### Worked exercise: finding the strain along [11-20] under uniaxial stress that gives WO3 (P6/mmm) a chosen density

The density of WO3 (P6/mmm) depends on the strain along [11-20] under uniaxial stress. We look for the strain along [11-20] under uniaxial stress at which it equals 6.26 g/cm³, within 0.01 g/cm³. All runs use WC in SIESTA. Runs are possible only at the settings -2.4, -1.2, 0, +1.2 and +2.4 %.

We begin at 0 %. The result is 6.37 g/cm³. Physics helps here: stretching a crystal usually lowers its density. The current value is too high. So we move to +1.2 %. Its result is 6.31 g/cm³. A linear estimate from the last two runs gives about +2.2 %. The nearest setting we can use is +2.4 %. There the value is 6.26 g/cm³. The result agrees with the target 6.26 g/cm³ within the tolerance. We stop after three runs.